# Finding the share of Hf replaced by Zr for a target volume per atom in HfWN2 (P-6)

For HfWN2 (P-6), the share of Hf replaced by Zr is varied until the volume per atom reaches 11.841 Å³, within 0.010 Å³. Each value comes from PET-OMat-S in UPET. Only the settings 0, 33.3, 66.7 and 100 % are available for runs.

At 66.7 %, the calculation gives 11.905 Å³.
The value is too high. With a single point the direction is unclear, so we try 33.3 %, which gives 11.834 Å³.
With this result inside the tolerance, the search is complete.
By interpolation, the setting for exactly 11.841 Å³ is about 36.6 %.